The strain along [001] under uniaxial stress at which the density of GaPt3 (Cu3Au type) reaches 18.319 g/cm³, within 0.010 g/cm³, was determined by calculations with revTPSS in VASP 6.6.1. Only 0, +1.5, +3 and +4.5 % are available as settings for these runs.

A first run was made at +1.5 % and gave 18.415 g/cm³.
It is known that stretching a crystal usually lowers its density. With the current value too high, the search was therefore moved to +3 %, where 18.320 g/cm³ was found.
This lies within the tolerance, and the search was stopped after two runs.